A beginner's guide to choosing among crystals of three elements by elastic constant C33

Our question: among 8 crystals of three elements, which one has an elastic constant C33 of 383 GPa, to within 10 GPa? Each candidate is calculated separately with SevenNet-l3i5 in SevenNet.

From earlier calculations, we already know the mean nearest-neighbour distance of each candidate. They are listed here.

| candidate | structure | mean nearest-neighbour distance (Å) |
|---|---|---|
| CdPbSe2 | R-3m | 2.95 |
| AlGaO3 | R-3 | 1.90 |
| MnAlPb | P4/nmm | 2.63 |
| Hf2Ta3C5 | R-3m | 2.26 |
| In2SbAs | P3m1 | 2.73 |
| Co5Si3Ge2 | P4/mmm | 2.42 |
| SiGe3C2 | P6_3/mmc | 2.26 |
| AlIn4Sb5 | R3m | 2.82 |

A useful pattern from earlier results: among crystals of three elements, a larger mean nearest-neighbour distance mostly comes with a lower elastic constant C33. We will use this as a guide.

To begin, we take SiGe3C2, which gives 227 GPa. Too low. The next candidate should have a smaller mean nearest-neighbour distance, so we take AlGaO3, at 1.90 Å, and get 378 GPa. This crystal matches the target closely enough, and the search is complete.